# Target band gap of KZrCuS3 (Cmcm) and the corresponding biaxial strain in the (100) plane

Calculations with TPSS in Quantum ESPRESSO were used to find the biaxial strain in the (100) plane at which KZrCuS3 (Cmcm) attains a band gap of 0.65 eV, within 0.01 eV. Before the present calculations, all structures had been relaxed using PBE. Runs are restricted to the settings -1, 0, +1 and +2 %.

The calculation at −1 %, the first of the series, gave 0.76 eV. Since the first run, at the outermost setting, gave too high a value, only one direction was left open. Accordingly, 0 % was examined next, and 0.71 eV was obtained.

A linear estimate from the last two runs places the target near +1.2 %. The run was made at +1 %, the closest setting available, and gave 0.65 eV. The value agrees with the target of 0.65 eV within the tolerance, and the search was therefore stopped after three runs.